This section traces a search for the biaxial strain in the (110) plane at which the maximum atomic spin moment of SrRu2PbO6 (I-42m) equals 1.00 μB, within 0.01 μB, based on PBEsol calculations performed in VASP. Calculations are available only at the following settings: -1, -0.5, 0, +0.5 and +1 %.

At 0 %, the initial run returns 1.03 μB. This is too high, and a single run does not show which way to go, so a second run is made at -0.5 %. It gives 1.00 μB. With the result now inside the tolerance, the search ends. It required two runs in all.